### Selecting from crystals of space group Cmm2 that contain nitrogen a crystal with a wanted lattice parameter a

Problem: 8 crystals of space group Cmm2 that contain nitrogen are candidates for a lattice parameter a of 5.20 Å, within 0.05 Å. We calculate them one by one with PET-MAD-S 1.6+D3(BJ) in UPET.

The candidates, with their known mean atomic mass:

| candidate | mean atomic mass (u) |
|---|---|
| Sc5Al2InN8 | 31.60 |
| Sc5In3N8 | 42.58 |
| Y3In5N8 | 59.55 |
| Y3Sc5N8 | 37.72 |
| Sc5Al3N8 | 26.11 |
| AlB7N8 | 13.42 |
| Y3Al5N8 | 32.11 |
| InB7N8 | 18.91 |

For crystals of space group Cmm2 that contain nitrogen, earlier results show that those with a higher mean atomic mass mostly have a larger lattice parameter a, so the choice follows mean atomic mass. Candidate 1 is Y3In5N8, which gives 6.68 Å. Too high, so the next pick has a lower mean atomic mass: InB7N8, 18.91 u, giving 5.30 Å. The last two results, on a straight line, meet the target at a mean atomic mass of about 15.97 u. Nearest among those left: AlB7N8, 13.42 u, giving 5.17 Å. AlB7N8 meets the target with 5.17 Å, after three runs.